Searching crystals that contain phosphorus for a target shear modulus

Which of 10 crystals that contain phosphorus reaches a shear modulus of 24.88 GPa within 3.00 GPa? I address this with SevenNet-l3i5 calculations in SevenNet, one candidate after another.

From earlier calculations, I have the following values of volume per atom for the candidates.

| candidate | volume per atom (Å³) |
|---|---|
| Ga5Sb2PN2 (Cm) | 19.3 |
| In3SbAsP (Pmm2) | 30.7 |
| AlGa4SbP4 (Cm) | 22.4 |
| TaWMoP3 (P-6m2) | 15.1 |
| Mg3Si2GeP6 (C2) | 21.7 |
| In2PF (P4/nmm) | 22.0 |
| TaNbP2 (Pmma) | 16.1 |
| W3P2N (P-62c) | 12.7 |
| Ga5As2P3 (R3m) | 21.9 |
| In4SbP3 (Amm2) | 28.9 |

Since earlier results for crystals that contain phosphorus mostly pair a larger volume per atom with a lower shear modulus, I use the volume per atom to pick which candidate to try.

For the first candidate, W3P2N, the calculation gives 143.48 GPa. With the result above the target, I move to In4SbP3, whose volume per atom of 28.9 Å³ is larger. The calculation gives 25.16 GPa. This crystal matches the target of 24.88 GPa within the tolerance, so it is the one I was looking for. The search took two runs.